Among 9 boron-doped crystals, we look for a substitution energy of 1.221 eV, give or take 0.200 eV. The candidates are calculated one after another using r2SCAN in GPAW 26.7.0. For each candidate, the distance to the site's neighbours is known from earlier calculations and appears below.

```
candidate  crystal structure                     defect  mean distance to neighbours (Å)
SiGe5                   P3m1  B-doped, cell of 36 atoms                           2.1510
SiGe2                     Pm  B-doped, cell of 24 atoms                           2.1170
HfSiC2                   R3m  B-doped, cell of 28 atoms                           1.8359
SiC              zinc blende  B-doped, cell of 32 atoms                           1.7546
Si5Ge7                  P3m1  B-doped, cell of 36 atoms                           2.1176
GaAs             zinc blende  B-doped, cell of 32 atoms                           2.1572
GeC                rock salt  B-doped, cell of 32 atoms                           2.2262
Ge2SiN4                  R3m  B-doped, cell of 28 atoms                           1.7312
Si4GeC3                P-43m  B-doped, cell of 32 atoms                           1.9200
```

Earlier results give us a hint for boron-doped crystals. Those whose distance to the site's neighbours is larger mostly have a substitution energy that is lower, so we pick candidates with that in mind. The search begins with B-doped Si4GeC3, which gives -2.071 eV. With the result below the target, the next choice is B-doped Ge2SiN4, which has a smaller distance to the site's neighbours of 1.7312 Å. Its result is 3.979 eV. Linear estimate from the last two results: a distance to the site's neighbours of about 1.8173 Å. The nearest remaining candidate is B-doped HfSiC2, with 1.8359 Å, and it gives 3.666 eV. After three runs, the search ends without a match. Judging by the results so far and the rule that guided the search, the crystal we want should have a distance to the site's neighbours between 1.8359 Å and 1.9200 Å, but none of the untried candidates falls in that range. The closest result came from B-doped HfSiC2, at 3.666 eV.